Using PBE in VASP 6.6.1, we calculate the volume per atom of Si3N4 (P6_3/m) at several values of the strain along [1-100] under uniaxial stress until it reaches 10.664 Å³, within 0.007 Å³. Here the available settings are -1, 0, +1 and +2 %, and results exist for no others.

At -1 %, the first run gives a value of 10.571 Å³.

As the value we have is too low, we use the fact that stretching a crystal usually gives it more volume to decide where to go next. This points to +1 %, for which the calculation gives 10.669 Å³.

The result agrees with 10.664 Å³ to within the tolerance, and no further runs are needed.

By interpolation between the runs, the exact target of 10.664 Å³ corresponds to about +0.90 %.